Finding the pressure that gives In2Ag4SnSb (Pmm2) a chosen change in volume per atom

Target: a change in volume per atom of −2.31 % for In2Ag4SnSb (Pmm2), within 0.30 %. The setting to vary is the pressure. All runs use PBE in VASP 6.6.1. Settings are fixed in advance. They are 1.5, 3, 4.5 and 6 GPa, and runs are possible at these only.

First run: at 4.5 GPa, the value is −6.74 %. The value is below the target. One run does not show which way to go. So a second run is made at 1.5 GPa, giving −2.49 %. This is within the tolerance. The search ends.